### Screening crystals that contain cobalt for a target Sommerfeld coefficient

One candidate at a time, PBEsol+DMFT calculations in w2dynamics give the Sommerfeld coefficient of 11 crystals that contain cobalt, until one reaches 6.66 mJ/(K²·mol of atoms) within 0.70 mJ/(K²·mol of atoms). The crystal structures were relaxed beforehand with r2SCAN. The DMFT results are for the paramagnetic state at 600 K.

The table lists the maximum instantaneous d-shell moment of the candidates, taken from earlier calculations.

| candidate | structure | max. instantaneous moment of a d shell (μB) |
|---|---|---|
| CdCo2Si | P4/mmm | 1.33 |
| NbAl5Co4 | P4/mmm | 1.72 |
| Co7Pt | Fm-3m | 1.72 |
| CoSn | P6/mmm | 1.38 |
| Co6NiRh | Pmm2 | 1.65 |
| YInCo2 | Pmma | 1.63 |
| AlCo2SiGe | P3m1 | 1.30 |
| Al3CoNiRu | P3m1 | 1.34 |
| Co3Ni3Pd | R3m | 1.79 |
| AlGa2Co2 | P-3m1 | 1.36 |
| AlCo2SiGe2 | P-4m2 | 1.30 |

The choice is guided by earlier results for crystals that contain cobalt: where the maximum instantaneous d-shell moment is larger, the Sommerfeld coefficient is mostly larger as well. The search begins with Co6NiRh, at 14.30 mJ/(K²·mol of atoms). To lower the result, CoSn is chosen for its smaller maximum instantaneous d-shell moment of 1.38 μB. It gives 1.74 mJ/(K²·mol of atoms). Too low, so we move to a larger maximum instantaneous d-shell moment: YInCo2, with 1.63 μB, gives 14.09 mJ/(K²·mol of atoms). Search outcome: none found. The rule guiding the search, together with the values obtained so far, points to a maximum instantaneous d-shell moment from 1.38 μB to 1.63 μB. None of the remaining candidates lies in this interval. The nearest value, 1.74 mJ/(K²·mol of atoms), was obtained for CoSn.